Using PET-OMAD-S in UPET, we look for the biaxial strain in the (100) plane that brings the volume per atom of TiPbN2 (P4/nmm) to 13.63 Å³, within 0.03 Å³. We're limited here, because the only settings available for a run are -3.6, -2.4, -1.2 and 0 %.

Our opening run at 0 % yields 13.96 Å³. The value so far is too high, and since stretching a crystal usually gives it more volume, the next setting to try is -2.4 %, which gives 13.62 Å³. That is within the tolerance of the target, so the search stops here. Exactly 13.63 Å³ would come at about -2.33 %, interpolating between the runs.